We want a crystal among 13 crystals that contain zinc whose effective electron mass is 0.13 mₑ to within 0.01 mₑ. Each candidate is calculated separately with PBEsol in SIESTA 5.4.2.

Earlier calculations give the minimum direct gap of each candidate:

| candidate | minimum direct gap (eV) |
|---|---|
| ZnCu2SiSe3S (P1) | 0.98 |
| Zn3CdO4 (Cm) | 0.40 |
| Zn3CdS4 (P3m1) | 1.57 |
| MgZnTe2 (P3m1) | 1.72 |
| Zn5Te4Se (I-4) | 1.25 |
| Mg2Zn2SeS3 (P3m1) | 1.93 |
| Zn4CdSe5 (R3m) | 0.96 |
| MgZnTe2 (R3m) | 1.43 |
| Mg3ZnSi2O8 (R-3m) | 3.62 |
| ZnSiO3 (R-3) | 4.15 |
| Zn4PbSe5 (R3m) | 1.16 |
| Mg3Zn4O7 (Imm2) | 1.71 |
| MgZn5O6 (Cm) | 1.23 |

Among crystals that contain zinc, a larger minimum direct gap has mostly gone with a larger effective electron mass in earlier results, and the search uses this.

For Zn4PbSe5, the first candidate, the calculated effective electron mass is 0.85 mₑ. The result lies above the target. A crystal with a smaller minimum direct gap comes next, Zn3CdO4 (0.40 eV), and gives 0.09 mₑ. To raise the value, the next choice has a larger minimum direct gap: Zn4CdSe5, with 0.96 eV, giving 0.09 mₑ. This is too low, so the next candidate has a larger minimum direct gap: ZnCu2SiSe3S, at 0.98 eV. It gives 0.13 mₑ. This crystal is the one that was looked for, so the search ends after four runs.